So, for Si2N2O (Cmc2_1): which biaxial strain in the (001) plane brings its band gap to 7.3 eV, to within 0.1 eV? We'll work it out with G0W0@PBEsol, using VASP 6.6.1. Before any of this, the crystal structures were relaxed using PBEsol. The runs are limited to -2.4, -1.2, 0 and +1.2 %, with nothing in between.

Starting at 0 %, we get 7.1 eV. That's too low, and from one run we can't tell which way to go, so we try -2.4 %. It gives 7.5 eV. A straight line through the last two runs hits the target at about -1.2 %. The nearest setting we can use is -1.2 %, which gives 7.3 eV. That's within the tolerance of the target, so we can stop here.